## Identifying a crystal of suitable maximum atomic spin moment among films with (100) faces that contain iron

To find a maximum atomic spin moment of 2.718 μB within 0.060 μB among 15 films with (100) faces that contain iron, the candidates are calculated one by one with PBE in VASP 6.6.1. The table below lists the density of states near the Fermi level of every candidate, taken from earlier calculations.

| candidate | crystal structure | film | DOS within 0.2 eV of the Fermi level (states/eV per atom) |
|---|---|---|---|
| Fe3Co2Pd(100) | Cmmm | 4.0 Å | 0.93 |
| FeW2B2(100) | Immm | 7.9 Å | 0.57 |
| FeNi3(100) | Pmmn | 8.1 Å | 1.09 |
| Fe3Ni2Pt(100) | Cmmm | 5.5 Å | 1.03 |
| MnFe6(100) | C2/m | 8.9 Å | 1.09 |
| Fe4Ni(100) | C2/m | 11.6 Å | 0.99 |
| Fe2CoNi(100) | I4/mmm | 3.6 Å | 1.30 |
| Fe3C(100) | Pnma | 5.0 Å | 0.86 |
| Na2Fe2SnAs(100) | – | 8 Å, Sn at the surface | 0.88 |
| Fe2Ru(100) | Fmmm | 5.7 Å | 1.11 |
| LiCdFe2As2(100) | – | 8 Å, Cd at the surface | 0.67 |
| MnFeCo5(100) | – | 8 Å, Mn at the surface | 1.13 |
| MnFeNiPd(100) | Ama2 | 4.3 Å | 1.05 |
| Fe2SiGe(100) | P2_1 | 4.6 Å | 0.67 |
| LiFe2AgAs2(100) | – | 8 Å, Ag at the surface | 0.73 |

Among films with (100) faces that contain iron, a higher density of states near the Fermi level mostly goes with a larger maximum atomic spin moment, according to earlier results. The search makes use of this.

For FeW2B2(100), the first candidate, the calculation gives 2.109 μB. The result lies below the target. The search therefore moves to LiFe2AgAs2(100), whose density of states near the Fermi level is higher at 0.73 states/eV per atom, and obtains 2.155 μB. Too low a value calls for a higher density of states near the Fermi level, so Fe3Co2Pd(100) (0.93 states/eV per atom) follows. It gives 3.051 μB. A linear estimate from the last two results puts the target near a density of states near the Fermi level of 0.86 states/eV per atom. The nearest remaining candidate is Fe3C(100) (0.86 states/eV per atom), which yields 2.663 μB. This crystal matches the target 2.718 μB, so the search stops here after four runs.